Finding the thickness of a film with (001) faces that gives Na3SbS4 (I-43m) a wanted minimum direct gap

At what thickness of a film with (001) faces does Na3SbS4 (I-43m) have a minimum direct gap of 2.50 eV, to within 0.01 eV? I find out with calculations in VASP, using r2SCAN. Only the settings 7.1, 10.7, 14.2 and 17.8 Å are open to calculation.

A first calculation at 7.1 Å yields 2.71 eV. I began at an extreme setting, and the value came out too high. That leaves the settings on a single side, and of these I take 10.7 Å next. The result is 2.57 eV. The change was in the right direction but too small, so I take 17.8 Å next and obtain 2.50 eV. The result falls inside the tolerance, and I stop the search at this point.